### Finding the strain along [100] under uniaxial stress that gives SiO2 (rutile) a wanted band gap

Here we search for the strain along [100] under uniaxial stress that gives SiO2 (rutile) a band gap of 5.07 eV, within 0.01 eV, using LDA (VWN) in FLEUR. Before these calculations, the structures had been relaxed with a different method, PBE. The choice is limited to -1, -0.5, 0, +0.5 and +1 %, the only settings at which runs can be made.

Start with 0 %: the result is 5.02 eV.

The result lies below the target. A second run at −1 % shows which way to go: it gives 5.07 eV. That is close enough to 5.07 eV, so we stop.